### Finding the strain along [11-20] under uniaxial stress that sets the volume per atom of Cs4Au6S5 (P31m)

At which strain along [11-20] under uniaxial stress does the volume per atom of Cs4Au6S5 (P31m) reach 32.162 Å³, within 0.005 Å³? Calculations with PET-OMat-S+D3(BJ) in UPET answer this. Only the values -1.5, -1, -0.5 and 0 % can be sampled in the calculations.

A first run at 0 % yields 32.176 Å³.

The last value was too high. It is known that stretching a crystal usually gives it more volume. This points to -1 % as the next setting. The run gave 32.119 Å³.

Since the target falls between the values at -1 % and 0 %, the next run is at -0.5 %. It gives 32.149 Å³.

None of the available settings fits. The target of 32.162 Å³ lies between the results of the neighbouring settings -0.5 % and 0 %. Neither is close enough. The best is -0.5 %, which gives 32.149 Å³. By a straight line, the target would be reached at about -0.26 %.